**Picking a crystal by its effective electron mass from crystals of space group I-4 that contain tellurium**

Which of 8 crystals of space group I-4 that contain tellurium has an effective electron mass of 0.083 mₑ, within 0.010 mₑ? The effective electron mass is calculated with LDA in GPAW 26.7.0, one candidate at a time. Earlier calculations give the following band gaps for the candidates.

```
candidate   band gap (eV)
Ga2CdTe4            1.022
ZnAl2Te4            1.461
AlGaAg2Te4          0.661
Al2HgTe4            1.098
Al2CdTe4            1.614
ZnGa2Te4            0.837
Li2AlGaTe4          1.629
Ga2HgTe4            0.715
```

The band gap serves as a guide here, since earlier results for crystals of space group I-4 that contain tellurium show that a larger band gap mostly comes with a larger effective electron mass. The first candidate is ZnGa2Te4, with an effective electron mass of 0.331 mₑ. Too high, so next comes a crystal with a smaller band gap: AlGaAg2Te4, at 0.661 eV. It gives 0.070 mₑ. From the last two results, a linear estimate puts the target near a band gap of 0.670 eV. The next candidate is therefore Ga2HgTe4, with 0.715 eV. It gives 0.263 mₑ. The search for the target of 0.083 mₑ ends without a result. Based on the results and the guiding rule, the band gap should be between 0.661 eV and 0.715 eV. None of the untried candidates has a value there. The best result was 0.070 mₑ, for AlGaAg2Te4.